# How we set the uniaxial stress of WP2 (C2/m) by changing the strain along [010] under uniaxial stress

The question was at which strain along [010] under uniaxial stress the uniaxial stress of WP2 (C2/m) would reach 4.6 GPa, within 0.5 GPa, and we answered it with PBEsol calculations in Quantum ESPRESSO 7.5. Only the settings -1.6, -0.8, +0.8 and +1.6 % are admissible for the calculations.

To begin with we ran at -0.8 %, and the result was -2.4 GPa.

Since more stretching needs more tensile stress, and our value was too low, we went to +0.8 % next. It came out at 2.3 GPa.

A straight line through the last two runs reached the target at about +1.58 %. The nearest setting available was +1.6 %, and it gave 4.5 GPa.

That was within the tolerance, so we stopped there.